Setting the volume per atom of Co3Rh (P2_1/m) by varying the biaxial strain in the (100) plane

For Co3Rh (P2_1/m), we look for the biaxial strain in the (100) plane that brings the volume per atom to 10.765 Å³, within 0.020 Å³. The runs are done with LDA in VASP. Runs can only be done at -4.5, -3, -1.5 and 0 %. Nothing in between is available.

At 0 %, the first calculation yields 10.930 Å³. So far the result is too high. It is known that stretching a crystal usually gives it more volume. This points to -3 % as the next setting, and it gives 10.594 Å³. From a linear estimate through the last two points, the target lies near -1.5 %. The closest available setting, -1.5 %, yields 10.757 Å³. This lies within the tolerance, and the search ends.

The following table summarizes every run so far, in chronological order.

```
strain (%)	volume per atom (Å³)
0	10.930
-3	10.594
-1.5	10.757
```